Which biaxial strain in the (001) plane gives FeCoW2O8 (P2) a volume per atom of 12.29 Å³, to within 0.02 Å³? MACE-MPA-0 runs in MACE settle this. The accessible settings are limited to 0, +1, +2 and +3 %.

A first run at 0 % yields 11.87 Å³. So far the value is too low, and stretching a crystal usually gives it more volume. Hence the next run uses +1 %. Result: 12.01 Å³. A linear estimate from the last two runs gives about +3.0 %. The next run uses the nearest setting, +3 %, and gives 12.29 Å³. The result is close enough to 12.29 Å³, and the search is complete after three runs.

Every run made so far is collected below, earliest first.

| strain (%) | volume per atom (Å³) |
|---|---|
| 0 | 11.87 |
| 1 | 12.01 |
| 3 | 12.29 |